## Determination of the pressure that yields a prescribed density in CdSe (wurtzite)

At which pressure does the density of CdSe (wurtzite) come to 5.862 g/cm³, within 0.010 g/cm³? This is determined below with LDA in CP2K 2026.2. The settings considered here are restricted to 0, 1, 2 and 3 GPa.

The search is begun at 2 GPa, where 5.961 g/cm³ is found. It is known that pressure raises the density. With the current value too high, the calculation was therefore repeated at 1 GPa, which yielded 5.867 g/cm³. The result is therefore sufficiently close to the target of 5.862 g/cm³, and no further runs were needed.